# A search over the share of O replaced by F for the lattice parameter c of RuWO5 (Amm2)

The aim of this search is to find the share of O replaced by F at which the lattice parameter c of RuWO5 (Amm2) reaches 12.49 Å, within 0.01 Å. The question is answered with PET-MAD-S 1.6 calculations in UPET. Only the settings 0, 5, 10 and 20 % are available for the runs.

Starting at 20 %, the calculation returns 12.59 Å. With the first run at an extreme setting and its value too high, all remaining choices lay on one side. Of these, 5 % was taken next. Its result was 12.50 Å. The value now agrees with the target of 12.49 Å within the tolerance, and the search is complete after two runs.